On the pressure required for a specified volume per atom in Cs2Pb2I3Br3 (Pmmm)

The aim is to determine the pressure at which the volume per atom of Cs2Pb2I3Br3 (Pmmm) reaches 45.942 Å³ to within 0.200 Å³. The question is addressed through calculations with r2SCAN in the unnamed plane-wave code. Runs were possible at 0, 0.5, 1 and 2 GPa only, and the discussion below is confined to these settings.

A first run is made at 0.5 GPa, yielding 45.289 Å³. At 0 GPa, the calculation gives 46.455 Å³. This setting was selected because the preceding value was too low and because pressure lowers the volume per atom. It follows that none of the available settings satisfies the criterion. The target of 45.942 Å³ lies between the values obtained at 0 GPa and 0.5 GPa, two neighbouring settings, but each deviates by more than the tolerance. The smaller deviation belongs to 0 GPa, at 46.455 Å³. By linear interpolation, the target would be reached at approximately 0.22 GPa.